The question here is which biaxial strain in the (0001) plane brings the mean nearest-neighbour distance of ZrSnSe3S (P3m1) to 2.670 Å, with a tolerance of 0.001 Å. The runs were done with PBE+D3(BJ) in VASP. The set of possible settings is limited to -1, 0, +1 and +2 %.

The search begins with a run at 0 %, which gives 2.661 Å. Our value is too low. It is known that stretching a crystal usually moves its atoms apart. Following that, we try +2 % and obtain 2.679 Å.

From the last two runs, a linear estimate places the target at about +1.0 %. At +1 %, the nearest available setting, we obtain 2.670 Å. This meets the target of 2.670 Å within the tolerance, so no further runs are needed. In total the search took three runs.